The question is which of 10 crystals of space group I-4m2 has an effective electron mass of 0.707 mₑ, within 0.020 mₑ. To answer it, the effective electron mass is calculated with SCAN in VASP, one candidate after the other.

For each candidate, the minimum direct gap is already available from earlier calculations.

```
candidate  minimum direct gap (eV)
CsGaF4                         6.5
Si5Sn                          0.5
KInF4                          4.8
Al2BAsP2                       1.1
KAlF4                          7.5
Si2SnC3                        2.0
Al2InP3                        2.1
KScF4                          6.4
Al2InAs3                       1.5
Al2InSb3                       1.0
```

Earlier results for crystals of space group I-4m2 show that those with a larger minimum direct gap mostly have a larger effective electron mass. This guides the choice of candidates.

1. The first candidate is KScF4, and its effective electron mass comes out as 2.712 mₑ.
2. To bring the value down, the search moves to a smaller minimum direct gap. With 1.0 eV, Al2InSb3 is chosen, and it gives 0.064 mₑ.
3. A linear estimate based on the last two results points to a minimum direct gap of about 2.3 eV, and Al2InP3, the nearest remaining candidate at 2.1 eV, yields 0.333 mₑ.
4. Too low. A larger minimum direct gap should help, so KInF4 (4.8 eV) comes next and yields 0.709 mₑ.

This crystal is the one that was looked for, and the search ends here.